# Screening of crystals of space group P3m1 for a specified shear modulus

This memo sets out a search among 8 crystals of space group P3m1 for a shear modulus of 34.7 GPa within 2.0 GPa, calculating one candidate at a time with GFN1-xTB in tblite. For each candidate, the mean nearest-neighbour distance from previous calculations is tabulated below.

```
candidate,mean nearest-neighbour distance (Å)
Al3In3AsP5,2.459
Ga5In3P8,2.460
AlB5As2P4,1.966
HfSi4C5,1.952
HfTi5CN5,2.089
Si4Ge7Sn,2.479
NbMo3Se4S4,2.497
Al5GaAs3P3,2.395
```

For crystals of space group P3m1, previous results indicate that the shear modulus is mostly lower where the mean nearest-neighbour distance is larger. The choice of the next candidate follows this trend.

The first calculation, for NbMo3Se4S4, yields 21.2 GPa.

This is below the target, so a crystal with a smaller mean nearest-neighbour distance was chosen next: Al5GaAs3P3, whose mean nearest-neighbour distance is 2.395 Å. It gives 33.0 GPa.

The result lies within tolerance of the target of 34.7 GPa, so the search closes with this crystal.